You wanted to know what share of Mg replaced by Cd brings the density of Mg3As2 (Pn-3m) to 3.6 g/cm³, give or take 0.2 g/cm³. I ran r2SCAN calculations in VASP to find out. Bear in mind that the only settings available for runs are 0, 16.7, 50, 83.3 and 100 %.

A first calculation at 0 % came out at 3.2 g/cm³.

The first run used a setting at one end of the range, and its result was too low. That leaves only the settings on one side, so I tried 50 % next, which gave 4.8 g/cm³.

Going by a straight line through the two most recent runs, the target should lie near 12 %. I used the nearest available setting, 16.7 %, which gave 3.7 g/cm³.

That falls within the tolerance, so no further runs were needed.

I've listed every run below in the order it was carried out.

| share replaced (%) | density (g/cm³) |
|---|---|
| 0 | 3.2 |
| 50 | 4.8 |
| 16.7 | 3.7 |